## Finding the strain along [0001] under uniaxial stress that gives GeBi2Te4 (R-3m) a chosen band gap

The aim is to find the strain along [0001] under uniaxial stress at which GeBi2Te4 (R-3m) has a band gap of 0.95 eV, to within 0.01 eV. Each trial setting is calculated with HSE06 using the unnamed code. All calculations start from structures previously relaxed with r2SCAN+rVV10. Runs are available at -1.5, -1, -0.5 and 0 % and at no other settings.

The first run, at 0 %, gives 1.02 eV. With the first run at a limit of the range and its value too high, the remaining choices all lie on one side. The run at -0.5 % yields 0.99 eV. Drawing a straight line through the last two points puts the target near -1.17 %. We run the closest available setting, -1 %, and obtain 0.96 eV. That is within the tolerance, and the search stops here, after three runs in total.

All runs discussed so far are collected in the following table, in the order they were carried out.

| strain (%) | band gap (eV) |
|---|---|
| 0 | 1.02 |
| -0.5 | 0.99 |
| -1 | 0.96 |